Finding the share of Hf replaced by In that gives HfN (rock salt) a chosen density

We want to find the share of Hf replaced by In at which HfN (rock salt) has a density of 10.0 g/cm³, give or take 0.3 g/cm³. To do so, we run calculations with HSE06 in the unnamed code. The calculations can only be carried out at a fixed set of settings, namely 0, 25, 50, 75 and 100 %.

The search opens at 75 %, with a result of 9.5 g/cm³.

The value is below the target, but from one run we cannot yet tell which way the setting should change. A second run at 100 % gives 8.6 g/cm³.

Following a straight line through the latest two runs leads to roughly 61 %. At 50 %, the closest setting, the value is 10.8 g/cm³.

Here the search comes up empty. The results for 50 % and 75 % lie on either side of 10.0 g/cm³, and there is no setting between them to try. Neither is within the tolerance, though 75 % is the closer one, with 9.5 g/cm³. Joining the two results with a straight line gives an estimate of about 65 %.